**Finding a crystal with a target longitudinal speed of sound among crystals of two elements**

Suppose we need a crystal with a longitudinal speed of sound of 4.723 km/s, within 0.200 km/s, and we have 11 crystals of two elements to choose from. The longitudinal speed of sound is calculated with r2SCAN in VASP, one candidate at a time. The table below lists the volume per atom of all candidates, taken from calculations done earlier.

```
candidate    structure  volume per atom (Å³)
HgTe            P3_221                  32.8
PtP2              Pa-3                  15.6
InN        zinc blende                  15.7
WN           NiAs type                  10.0
CdAg           WC type                  18.9
CrSi2           P6_422                  11.6
AgPt            P4/mmm                  16.2
NbO              Pm-3m                  12.5
TaW          CsCl type                  16.9
GaAs          wurtzite                  22.8
LuAl2      cubic Laves                  19.1
```

We can let earlier results guide the search. Among crystals of two elements, those with a larger volume per atom have mostly shown a lower longitudinal speed of sound. A first calculation for PtP2 gives 6.364 km/s. This is too high, so we next try a crystal with a larger volume per atom: LuAl2, whose volume per atom is 19.1 Å³. It gives 5.327 km/s. A linear estimate from the last two results gives a volume per atom of about 21.1 Å³. The closest remaining candidate is GaAs, at 22.8 Å³. The result is 5.058 km/s. To bring the value down toward the target, we pick a crystal with a larger volume per atom, namely HgTe with 32.8 Å³. It yields 1.802 km/s. This is where the search finishes, and it finishes without finding the crystal we wanted. From what we have learned so far, and following the rule behind the search, its volume per atom ought to fall between 22.8 Å³ and 32.8 Å³. None of the remaining candidates has a volume per atom in that interval, so no further runs are needed. For reference, the best result came from GaAs, at 5.058 km/s.